Among 10 point defects in crystals that contain silver, the one with a defect formation energy of 4.6 eV, within 0.2 eV, is sought. The defect formation energy is calculated with MACE-MPA-0 in MACE for one candidate at a time.

The maximum shift of a host atom of each candidate, known from earlier calculations, is listed below.

```
candidate,crystal structure,defect,max. shift of a host atom (Å)
Ag3Sn,Pmmn,"Ag-on-Sn antisite, cell of 32 atoms",0.1
AgGaS2,I-42d,"Ga vacancy, cell of 31 atoms",0.3
ZnCuAgPt,Pmm2,"Ag-on-Zn antisite, cell of 32 atoms",0.2
AlAgRhRu,F-43m,"Al-on-Ru antisite, cell of 32 atoms",0.1
Ag3AsO4,P-43n,"Xe interstitial, cell of 33 atoms",0.7
Ag5SnPbO6,P312,"O vacancy, cell of 25 atoms",0.3
Ta2Cu3Ag,P3m1,"Ag-on-Ta antisite (next to 6 Cu and 6 Ta), cell of 24 atoms",0.0
AlAg6Sn,Pmm2,"Sn vacancy, cell of 31 atoms",0.1
Al2CuAg,P2/m,"Ag vacancy, cell of 31 atoms",0.1
Ag2BiO3,Pc,"Bi vacancy (site 2 of 2), cell of 23 atoms",1.2
```

The choice of candidates is guided by earlier results for point defects in crystals that contain silver, in which a larger maximum shift of a host atom mostly goes with a higher defect formation energy.

1. As the first candidate, the O vacancy in Ag5SnPbO6 is calculated, and its defect formation energy comes out as 1.9 eV.
2. A larger maximum shift of a host atom is sought in the next candidate because the last result lies below the target. This leads to the Xe interstitial in Ag3AsO4, with 0.7 Å, which gives 3.1 eV.
3. Drawing a straight line through the last two points, the target should sit near a maximum shift of a host atom of 1.2 Å. The Bi vacancy in Ag2BiO3 is nearest among those left, with 1.2 Å, and comes out at 4.7 eV.

This crystal is therefore accepted as the one looked for, and the search is concluded.